### MnB2 (P6/mmm): the biaxial strain in the (0001) plane required for a given strain normal to the plane

For MnB2 (P6/mmm), the biaxial strain in the (0001) plane was sought at which the strain normal to the plane equals -5.7 %, within 0.5 %. The answer was obtained from SevenNet-l3i5 calculations in SevenNet 0.13.0. Only -3, -1.5, +1.5 and +3 % are available as settings for these runs.

The first run, at -3 %, gave 4.9 %. It is known that a crystal that is stretched in a plane usually gets thinner across it. With the current value too high, the search was therefore moved to +1.5 %, where -3.2 % was found.

A straight line through the last two runs reaches the target at about +2.9 %. The nearest available setting, +3 %, was run next and gave -5.7 %. The target of -5.7 % is met within the tolerance, so no further runs were needed.